Calculations with MEAM in LAMMPS 22 Jul 2025 are used to locate the strain along [110] under uniaxial stress at which CuPd (CsCl type) has a transverse strain of -0.8 %, within 0.1 %. Calculations are available only at -2, -1, +1 and +2 %.

Beginning at -1 %, the calculation returns 0.5 %.

So far the value is too high. It is known that a crystal that is stretched in one direction usually shrinks across it. The next run accordingly used +2 % and obtained -0.8 %.

With this result inside the tolerance, the search is complete.